### The formation energy of crystals of two elements: finding a match to a target

The target is a formation energy of −0.47 eV/atom, within 0.03 eV/atom, among 12 crystals of two elements. Each candidate is calculated separately with PW91 in VASP. The table lists the volume per atom of each candidate from earlier calculations.

\begin{tabular}{lrr}
\hline
candidate & structure & volume per atom (Å³) \\
\hline
TaMo & CsCl type & 16.9 \\
SiGe & R-3m & 22.1 \\
Nb3Al & Pm-3n & 17.5 \\
Ni3Sn & Fm-3m & 13.1 \\
TaNb & CsCl type & 18.3 \\
SiGe2 & I4/mmm & 19.0 \\
CoSi2 & fluorite & 12.9 \\
MgNb2 & P6\_3/mmc & 18.4 \\
V3Si & Pm-3n & 13.0 \\
Ga3W & I4/mmm & 15.6 \\
HfW2 & cubic Laves & 18.5 \\
NiMo & R-3m & 13.6 \\
\hline
\end{tabular}

The choice is guided by earlier results for crystals of two elements: where the volume per atom is larger, the formation energy is mostly higher as well.

The search starts with Ga3W: 0.18 eV/atom. This is above the target. A candidate with a smaller volume per atom should help, and CoSi2 has one, at 12.9 Å³. Its result is −0.46 eV/atom. The search therefore ends here with the crystal sought.